Which strain along [100] under uniaxial stress gives LaBrCl2 (Pm) a transverse strain of 0.406 %, within 0.080 %? Each run is a PBEsol calculation in Quantum ESPRESSO. Calculations can be done at -3, -1.5, +1.5 and +3 % only.

The first run, at +3 %, gives -0.734 %.

The last result is too low, and a crystal that is stretched in one direction usually shrinks across it. The next run therefore uses -1.5 % and gives 0.393 %. This meets the target within the tolerance, and no further runs are needed.